### Screening crystals that contain chromium for a prescribed maximum zone-centre phonon frequency without LO shift

We search 11 crystals that contain chromium for a maximum zone-centre phonon frequency without LO shift of 148 cm⁻¹ within 30 cm⁻¹. The maximum zone-centre phonon frequency without LO shift of each candidate is calculated separately with MACE-MPA-0 in MACE. The mean atomic mass of each candidate is already known and is listed below.

```
candidate	mean atomic mass (u)
CrRh3 (Cu3Au type)	90
CrMoC2 (P-3m1)	43
NbCr2WN2 (P4mm)	68
Hf3Nb2Cr3N8 (Pm)	62
Ta3CrN4 (R-3m)	81
TaCrC2 (R-3m)	64
TaCrN2 (Pmm2)	65
Cr3PO7 (R3m)	27
VCrB7C (Pm)	19
CrReTe6 (P4/m)	125
Ba2CrSi2O8 (P4bm)	39
```

Earlier results are available for crystals that contain chromium. They show that the maximum zone-centre phonon frequency without LO shift mostly falls as the mean atomic mass rises, so a higher mean atomic mass points to a lower maximum zone-centre phonon frequency without LO shift. This guides the selection.

The first calculation, for VCrB7C, gives 837 cm⁻¹.

The result is above the target. A higher mean atomic mass is chosen next: CrRh3, with 90 u, which gives 204 cm⁻¹.

The value lies above the target. The next choice is CrReTe6, with a higher mean atomic mass of 125 u. It gives 164 cm⁻¹.

This crystal is the one that was sought. Its value matches the target of 148 cm⁻¹ within the tolerance.